This memo tracks a search through 8 crystals of two elements for a minimum direct gap of 6.8 eV, within 0.2 eV. Each candidate is run separately with r2SCAN+D4 in VASP. All structures used here come from an earlier relaxation with r2SCAN. The mean atomic mass of each candidate is already known and is listed below.

```
candidate  structure  mean atomic mass (u)
Cs3Bi          Fm-3m                151.93
SiO2          P3_221                 20.03
SiO2           I-42d                 20.03
KCl        CsCl type                 37.27
Ga2O3           C2/m                 37.49
Cs2O            R-3m                 93.94
CdP2          Pna2_1                 58.12
CdSe        wurtzite                 95.69
```

Within crystals of two elements, the minimum direct gap is mostly smaller when the mean atomic mass is higher, based on earlier results. We lean on that here. We start with Cs3Bi. Its minimum direct gap is 1.2 eV. Too low. Next is CdP2, whose mean atomic mass is lower at 58.12 u, and it gives 1.9 eV. Below target, so on to SiO2 (P3_221), where the mean atomic mass is lower (20.03 u). It gives 6.9 eV. That matches the target of 6.8 eV, and the search ends with this crystal.